### Finding the pressure that gives Al2Ru (I4/mmm) a chosen change in volume per atom

We want the pressure at which Al2Ru (I4/mmm) has a change in volume per atom of -3.7 %. A deviation of up to 0.5 % is acceptable. The calculations use PBE in CP2K 2026.2. Only the settings 5, 10, 15 and 20 GPa are open to us.

The first run, at 15 GPa, gives -7.3 %. The value lies below the target. One point does not fix the direction. So we try 20 GPa next, which gives -9.3 %. Fitting a straight line to the last two runs gives about 6.0 GPa. So the next run is at 5 GPa. It gives -2.8 %. The target lies between the results at 5 GPa and 15 GPa. So the next run is at 10 GPa, between the two. It gives -5.2 %. No available setting meets the target of -3.7 %. The neighbours 5 GPa and 10 GPa bracket it. Both results miss by more than the tolerance. The nearer one is 5 GPa, at -2.8 %. Between the two, a straight line crosses the target near 6.9 GPa.